Task: find the pressure that gives Ni2SbAs (P-6m2) a mean nearest-neighbour distance of 2.445 Å, within 0.002 Å. The answer comes from SCAN calculations done in VASP. Only 0, 2, 4 and 8 GPa are possible as settings for the runs.

The first setting is 4 GPa, and it gives 2.436 Å. The current result is too low, and pressure usually brings the atoms closer together. The search therefore continues with 0 GPa, which gives 2.457 Å. A straight line through the last two runs reaches the target at about 2.3 GPa. The nearest available setting is 2 GPa, which gives 2.445 Å. This is within the tolerance, and the search ends after three runs.